Searching crystals of three elements for a crystal with a chosen band gap

The task is to pick out, among 13 crystals of three elements, one with a band gap of 4.25 eV, within 0.20 eV. Each candidate is calculated in turn with LAK in VASP. The crystal structures used here had previously been brought to equilibrium with PBEsol. For every candidate, the mean atomic mass is known in advance and given in the following table.

```
candidate         mean atomic mass (u)
InAu3Sn4 (P-3m1)                147.57
AlInO3 (R32)                     37.96
Si3SnO8 (C2)                     27.58
TiSiO4 (P2)                      23.32
LuZrHf2 (P-6m2)                 155.79
Ga2SbAs (P-4m2)                  84.03
NaCdO2 (R-3m)                    41.85
AlInO3 (C2/m)                    37.96
Y2SO2 (P-3m1)                    48.37
CuAuSn2 (P-31m)                 124.48
B2PN (P3m1)                      16.65
Si5Ge2C3 (C2)                    32.17
Sc2GeTe4 (I-4m2)                 96.13
```

The choice is guided by a trend seen in earlier results for crystals of three elements: those with a higher mean atomic mass mostly have a smaller band gap.

The first candidate is TiSiO4, and its band gap comes out at 4.64 eV.

That is too high, so the next candidate should have a higher mean atomic mass: AlInO3 (R32), with 37.96 u. It gives 3.52 eV.

Joining the last two results with a straight line points to a mean atomic mass of about 28.42 u. Among those still untried, Si3SnO8 (27.58 u) is nearest, and its result is 4.24 eV.

This result is close enough to the target of 4.25 eV, which makes this crystal the one sought.